The question is this. At which biaxial strain in the (001) plane does the density of states near the Fermi level of TaVF (Cm) reach 0.56 states/eV per atom, within 0.01 states/eV per atom? We answer it with calculations using RPBE in VASP. The crystal structures were relaxed beforehand with LDA, a different method from the one used for these values. Only a fixed set of settings can be run: 0, +1, +2 and +3 %.

We start at 0 %. The result is 0.50 states/eV per atom. The opening run, at one extreme of the settings, fell short of the target. Because of this, only settings on one side are left. We try +2 % next and obtain 0.60 states/eV per atom. Drawing a straight line through the last two results, we expect the target near +1.2 %. We run at +1 %, the closest setting available, and obtain 0.56 states/eV per atom. The result lies within the tolerance, so no further runs are needed.

All runs mentioned above are shown in the table below. Their order follows the order of the work.

\begin{tabular}{lr}
\hline
strain (\%) & DOS within 0.2 eV of the Fermi level (states/eV per atom) \\
\hline
0 & 0.50 \\
2 & 0.60 \\
1 & 0.56 \\
\hline
\end{tabular}